Density search among crystals that contain mercury

Which of 16 crystals that contain mercury has a density of 7.474 g/cm³ within 0.300 g/cm³? Candidates calculated in turn with MACE-MPA-0 using MACE. Mean atomic mass is available for every candidate:

```
candidate             mean atomic mass (u)
Mg3ZnHg2O6 (C2)                       53.0
Zn3Hg2Se4S (R3m)                      94.5
LuHg (CsCl type)                     187.8
Cd2HgTe3 (P3m1)                      134.7
GdMgHgPt (F-43m)                     144.3
CdHgSeS (Pmm2)                       106.0
Hg3Te2Se (Imm2)                      156.0
Mg3Hg3SeS5 (P31m)                     76.2
ZnHg3Se2S2 (P3m1)                    111.2
Eu2CdHg (Heusler)                    154.2
Cd3Hg3SeS5 (P3m1)                     98.2
Mg8Hg4TeSe4S7 (P3m1)                  69.4
HgAs2O6 (P-31m)                       49.6
Zn3HgO4 (P3m1)                        57.6
Ga2HgS4 (I-4)                         66.9
ZnHg2Se3 (P3m1)                      117.2
```

The choice of candidates relies on earlier results for crystals that contain mercury, in which a higher mean atomic mass has mostly come with a higher density.

Start with Ga2HgS4: 4.648 g/cm³. Below target, so higher mean atomic mass next: ZnHg2Se3, mean atomic mass 117.2 u, gives 6.846 g/cm³. Linear estimate: mean atomic mass about 131.6 u. Closest remaining candidate Cd2HgTe3 (134.7 u): 6.063 g/cm³. Against the heuristic: Cd2HgTe3 is further from the target. Mean atomic mass is not all that counts. Continuing. To bring the result up, Hg3Te2Se is calculated next, with a higher mean atomic mass of 156.0 u. It gives 7.396 g/cm³. This is the crystal sought. Search closed.